Aim: among 10 crystals of space group P-4m2, find one with a maximum zone-centre phonon frequency without LO shift of 800.6 cm⁻¹, within 20.0 cm⁻¹. Candidates are calculated one by one with r2SCAN+D3(BJ)-ATM in the unnamed code. Candidates and their mean nearest-neighbour distance from prior calculations:

```
candidate,mean nearest-neighbour distance (Å)
YNbO4,2.0914
ZnCdTe2,2.6946
LuNbO4,2.0633
ZnCdO2,2.0298
ScNbO4,2.0046
Al2Ga3InN6,1.9375
CdZnS2,2.3888
Al3CuP2Se2,2.3748
ZnCdSe2,2.5046
In2SbP,2.6452
```

Earlier results for crystals of space group P-4m2 show that a larger mean nearest-neighbour distance mostly goes with a lower maximum zone-centre phonon frequency without LO shift. This guides the choice of the next candidate.

First candidate: ScNbO4, with a maximum zone-centre phonon frequency without LO shift of 669.8 cm⁻¹. A smaller mean nearest-neighbour distance should raise the result. Candidate Al2Ga3InN6 (1.9375 Å) gives 798.3 cm⁻¹. This crystal is the one sought. Search complete.